This search concerns Mg3TeC (Pm-3m). We want its in-plane stress to come to 3.0 GPa, within 0.4 GPa, by choosing the biaxial strain in the (001) plane. Each setting is calculated with r2SCAN in VASP 6.6.1. The calculations can be done only at -2.4, -1.2, +1.2 and +2.4 %.

We begin with -1.2 %. This gives -1.9 GPa.

The last result was too low. The next step follows from the fact that more stretching needs more tensile stress. We therefore try +2.4 %. The run gives 3.2 GPa. The value lies within the tolerance. We stop after two runs.